**Searching crystals that contain selenium for a set density**

The task was to find, among 8 crystals that contain selenium, one whose density was 3.6 g/cm³ within 0.1 g/cm³. Candidates were calculated one at a time with PBEsol in VASP. Each candidate's mean atomic mass, known beforehand, is listed here.

| candidate | mean atomic mass (u) |
|---|---|
| Zn2Cd3Se2S3 (Cm) | 72.2 |
| Li2CrSe2 (P-4m2) | 44.8 |
| Sn2SeS (Cm) | 87.1 |
| Cd2PbTe2Se (Cm) | 127.7 |
| Mg3SeS2 (P3m1) | 36.0 |
| Cd3PbSe2S2 (Cm) | 95.8 |
| Mg6Cd2Hg2TeSeS8 (Pm) | 61.7 |
| Ag2PSe (R-3m) | 81.4 |

The choice was guided by earlier results for crystals that contain selenium: a higher mean atomic mass mostly went with a higher density.

The first candidate was Ag2PSe, with a density of 7.4 g/cm³. To bring the value down, we picked Mg3SeS2, with a lower mean atomic mass of 36.0 u, and obtained 2.5 g/cm³. Following a straight line through the last two points to a mean atomic mass of about 46.2 u, we chose Li2CrSe2 (44.8 u). The result was 3.6 g/cm³. This was the crystal the search had been looking for, found after three runs.